Transverse speed of sound of AlH3 (R-3c) as a function of pressure

For AlH3 (R-3c), the aim is a transverse speed of sound of 6.102 km/s within 0.040 km/s, reached by varying the pressure. The runs use PBEsol in Quantum ESPRESSO. Calculations are available only at the settings 0, 5, 10, 15 and 20 GPa.

The search begins at 0 GPa, where the result is 5.518 km/s.

The value from the first run, made at the end of the available range, is too low. The search accordingly moves to the settings that remain on one side, beginning with 10 GPa, which gives 5.983 km/s.

The last step moved in the right direction but not far enough, so the next run is made at 20 GPa. It gives 6.239 km/s.

A straight line through the last two runs reaches the target at about 14.6 GPa. The nearest available setting is 15 GPa, which gives 6.124 km/s.

The result therefore matches the target of 6.102 km/s within the tolerance, and no further runs are needed.

The following table gives all runs in the order in which they were carried out.

```json
[
  {"pressure (GPa)": 0, "transverse speed of sound (km/s)": 5.518},
  {"pressure (GPa)": 10, "transverse speed of sound (km/s)": 5.983},
  {"pressure (GPa)": 20, "transverse speed of sound (km/s)": 6.239},
  {"pressure (GPa)": 15, "transverse speed of sound (km/s)": 6.124}
]
```